# Picking a crystal by its longitudinal speed of sound from among crystals of three elements

My aim was a crystal with a longitudinal speed of sound of 4.920 km/s, within 0.100 km/s, chosen from 12 crystals of three elements. I calculated each candidate's longitudinal speed of sound in turn with optB88-vdW in SIESTA. For each candidate, the mean nearest-neighbour distance is known from earlier calculations. Here are the values.

```
candidate         structure  mean nearest-neighbour distance (Å)
BaTaO3     cubic perovskite                               2.2280
SiGe2Sn               P-4m2                               2.5370
AlIn3N4               P-43m                               2.0358
TiTaN2                 Imm2                               2.1949
Y2PN                 P4/mmm                               2.6638
BaAgAs                P-6m2                               2.9512
ZnNi2Re                Pmmm                               2.5608
HfSO                  P2_13                               2.2522
BaSrF4                 R-3m                               2.5339
ZnCdO2               P4/mmm                               2.2699
ZnSiN2                 R-3m                               2.0123
Li2AgI3              Cmc2_1                               2.7943
```

For crystals of three elements, earlier results show a clear tendency: a larger mean nearest-neighbour distance mostly comes with a lower longitudinal speed of sound. I let this guide the choice. The search opens with SiGe2Sn, whose longitudinal speed of sound turns out to be 4.785 km/s. Falling short of the target, I turned to a crystal with a smaller mean nearest-neighbour distance, BaSrF4 at 2.5339 Å. It gives 5.011 km/s. That value is what I was looking for, so the search ends with this crystal.